Which pressure brings the mean nearest-neighbour distance of NaBiO3 (R-3) to 2.143 Å within 0.002 Å? PBE runs in GPAW 26.7.0 decide it. Only 0, 1.5, 3, 4.5 and 6 GPa are available as settings.

Start at 0 GPa, giving 2.175 Å. Because pressure usually brings the atoms closer together and the current value is too high, 1.5 GPa is tried next. It gives 2.163 Å. By a linear estimate the target lies at about 4.0 GPa. Next run at 4.5 GPa, the nearest setting: 2.142 Å. This lies within tolerance. No further runs are needed.